Which of 14 crystals of space group Cmc2_1 has a band gap of 1.0 eV, within 0.1 eV? Each candidate is calculated in turn. The calculations use r2SCAN in the unnamed code.

Earlier calculations give the volume per atom of each candidate. The table lists them.

<table>
<tr><th>candidate</th><th>volume per atom (Å³)</th></tr>
<tr><td>Mg2ZnSe2S</td><td>23.9</td></tr>
<tr><td>LaTaO4</td><td>13.7</td></tr>
<tr><td>Ge2N2O</td><td>13.8</td></tr>
<tr><td>LaTaTe4</td><td>33.2</td></tr>
<tr><td>NbBiO4</td><td>13.9</td></tr>
<tr><td>Al3As2P</td><td>22.1</td></tr>
<tr><td>Ge2As2O</td><td>21.7</td></tr>
<tr><td>LaTaSe4</td><td>26.6</td></tr>
<tr><td>MgCd2Te3</td><td>34.8</td></tr>
<tr><td>Cd2HgS3</td><td>25.6</td></tr>
<tr><td>Ag2SiTe3</td><td>30.5</td></tr>
<tr><td>Zn2PN3</td><td>10.4</td></tr>
<tr><td>Ga3P2N</td><td>16.8</td></tr>
<tr><td>Cu2SiS3</td><td>17.4</td></tr>
</table>

Earlier results for crystals of space group Cmc2_1 show a trend. Those with a larger volume per atom mostly have a smaller band gap. This guides the choice. The rule applies only to crystals of space group Cmc2_1.

A first calculation for NbBiO4 gives 2.8 eV. That is too high. The next candidate has a larger volume per atom. It is Cd2HgS3, with a volume per atom of 25.6 Å³. It gives 1.0 eV. That is the crystal looked for. No further candidates are needed.